Which biaxial strain in the (001) plane gives ThNi2Ge2 (I4/mmm) a volume per atom of 16.31 Å³, within 0.02 Å³? This is determined with AM05 in VASP 6.6.1. The settings open to calculation are -0.75, 0, +0.75 and +1.5 %, and no others.

The first run, at +1.5 %, gives 16.67 Å³. The current value is too high. It is known that stretching a crystal usually gives it more volume. The next setting is therefore 0 %, giving 16.42 Å³. Taking the last two runs as a straight line, the target falls at about −0.66 %. The closest setting available, −0.75 %, yields 16.30 Å³. The result is within the tolerance, and the search stops.

All runs described above are listed below in the order in which they were made.

| strain (%) | volume per atom (Å³) |
|---|---|
| 1.5 | 16.67 |
| 0 | 16.42 |
| −0.75 | 16.30 |